The aim was to find the biaxial strain in the (10-10) plane for which InGaZnO4 (R3m) has a volume per atom of 11.761 Å³, to a tolerance of 0.008 Å³. Calculations were carried out with PBEsol in VASP. Runs are available at 0, +0.5, +1 and +1.5 % and at no other settings.

The first run was performed at 0 % and gave 11.711 Å³. The next setting, +1 %, was selected on physical grounds: the value so far was too low, and stretching a crystal usually gives it more volume. This run gave 11.821 Å³. A linear estimate based on the last two runs places the target near +0.45 %. We therefore calculated at +0.5 %, the closest available setting, and obtained 11.766 Å³. With this value inside the tolerance, the search was concluded.